### Search among crystals that contain cadmium for a specified minimum direct gap

To find which of 11 crystals that contain cadmium has a minimum direct gap of 2.251 eV within 0.080 eV, calculations with PBE in SIESTA were carried out candidate by candidate. The structures used had been relaxed beforehand with PBEsol.

Each candidate's mean atomic mass, known beforehand, is shown below.

```
candidate,mean atomic mass (u)
Cd8Se7S (Pm),92.76
Ga2CdS4 (I-4),54.30
Na2CdSnS4 (I-42m),50.67
Cd3PbS4 (R3m),84.08
CsLaCdN2 (Cmc2_1),82.45
ZnCdTe2 (R3m),108.25
ZnCdSiGeO6 (R3),37.45
Zn2Cd2Te3S (Pm),96.30
CdHgS2 (R3m),94.28
Cd4HgTe5 (P3m1),128.82
La2CdSnO6 (P2_1/c),60.49
```

For crystals that contain cadmium, earlier results indicate that the minimum direct gap is mostly smaller where the mean atomic mass is higher. This was taken into account when the candidates were chosen. First, CsLaCdN2 was calculated, yielding a minimum direct gap of 1.064 eV. A crystal with a lower mean atomic mass was needed after this low value, and ZnCdSiGeO6, at 37.45 u, was calculated, giving 2.537 eV. Drawing a straight line through the last two results gives a mean atomic mass of about 46.19 u. Calculation of Na2CdSnS4, the nearest remaining candidate at 50.67 u, yielded 2.232 eV. This crystal was therefore identified as the one sought, after three runs.